Finding a wanted effective electron mass among crystals of space group R3m

Here the question is which of 11 crystals of space group R3m has an effective electron mass of 0.13 mₑ, within 0.02 mₑ. To answer it, I calculate the effective electron mass with mBJ in VASP, one crystal at a time. The geometries were fixed in advance by a relaxation with r2SCAN, and these calculations used them as they were.

For each candidate, the minimum direct gap is known from earlier calculations and is given here.

| candidate | minimum direct gap (eV) |
|---|---|
| ScZnInO4 | 3.349 |
| InCdSbS | 0.611 |
| KGeI3 | 1.289 |
| RbGeI3 | 1.143 |
| InCdAsS | 1.196 |
| Si4SnC5 | 3.100 |
| ZrSiC2 | 1.558 |
| Mg2Zn2CdO5 | 1.980 |
| CsIO3 | 3.960 |
| NaGeI3 | 1.394 |
| MgZn2CdO4 | 1.950 |

Earlier results for crystals of space group R3m show that those with a larger minimum direct gap mostly have a larger effective electron mass. I use this to guide my choice.

First I calculate ScZnInO4, which gives 0.40 mₑ. Since the value is too high, I choose a crystal with a smaller minimum direct gap, namely ZrSiC2 at 1.558 eV. Its result is 0.55 mₑ. With ZrSiC2 the value moved the wrong way, which shows that the minimum direct gap is not the only thing that matters. The search goes on. Since the value is too high, I choose a crystal with a smaller minimum direct gap, namely InCdSbS at 0.611 eV. Its result is 0.13 mₑ. That matches the target of 0.13 mₑ, and I stop after three runs.